### Ti3AlN (Pm-3m): density as controlled by pressure

Using PBEsol in Quantum ESPRESSO, the pressure was adjusted from run to run to bring the density of Ti3AlN (Pm-3m) to 4.53 g/cm³, within 0.01 g/cm³. The available settings are limited to 0, 1.5, 3 and 6 GPa.

A first calculation at 3 GPa returns 4.57 g/cm³.

It is known that pressure raises the density. As the value at this point was too high, 1.5 GPa was chosen next and returned 4.53 g/cm³.

The result falls within the tolerance, which completes the search.